### Finding a target formation energy within crystals that contain nickel

Among 12 crystals that contain nickel, I search for a formation energy of 0.2632 eV/atom within 0.0600 eV/atom, using PBEsol in VASP for one candidate after another. I list below the mean nearest-neighbour distance of each candidate, as known from earlier calculations.

| candidate | mean nearest-neighbour distance (Å) |
|---|---|
| NiIrGe (Pmn2_1) | 2.43 |
| Fe3CoNi8 (Pmmm) | 2.45 |
| NiWMo (P3m1) | 2.63 |
| MnFe3CoNiPt2 (Pmm2) | 2.53 |
| V2Ni (antifluorite) | 2.39 |
| Al2Ni2CuAg (Amm2) | 2.42 |
| BaSrNiBiO6 (F-43m) | 2.12 |
| Li3Ni3AgO8 (R-3m) | 1.95 |
| Ni3Ru5 (Im-3m) | 2.53 |
| Nb2Ni5Pd5 (Pmmm) | 2.61 |
| Al2Ni7Sn2 (P-6m2) | 2.39 |
| AlNi3C (Pm-3m) | 2.02 |

Earlier results for crystals that contain nickel show that those with a larger mean nearest-neighbour distance mostly have a higher formation energy. I used this to choose among the candidates.

1. Starting with MnFe3CoNiPt2, I obtain a formation energy of -0.0628 eV/atom.
2. That is too low, so I take a crystal with a larger mean nearest-neighbour distance next: NiWMo, with 2.63 Å. It gives 0.2826 eV/atom.

So this crystal is the one I was looking for, found after two runs.